### Finding the biaxial strain in the (001) plane that sets the mean nearest-neighbour distance of Ni2Pd2Si3Ge (Pm)

At which biaxial strain in the (001) plane does the mean nearest-neighbour distance of Ni2Pd2Si3Ge (Pm) reach 2.359 Å, within 0.001 Å? Calculations with MACE-MPA-0 in MACE answer this. Only the values -0.75, 0, +0.75 and +1.5 % can be sampled in the calculations.

The search begins at 0 %, which gives 2.363 Å. The value is too high at this point. We moved to −0.75 %, since stretching a crystal usually moves its atoms apart. The new value is 2.359 Å. The value is within the tolerance. No further runs are needed. The search took two runs.